This brief records a search for the biaxial strain in the (0001) plane that brings the density of BiBr3 (P6_322) to 5.62 g/cm³, to within 0.01 g/cm³, using r2SCAN+D3(BJ) as implemented in GPAW 26.7.0. Calculations are available only at the following settings: -4.5, -3, -1.5 and 0 %.

The search begins at 0 %, which gives 5.55 g/cm³. At this stage the result is too low. It is known that stretching a crystal usually lowers its density. The search therefore moves to −1.5 %, where the value is 5.62 g/cm³. The target is thereby reached within the tolerance, which ends the search after a total of two runs.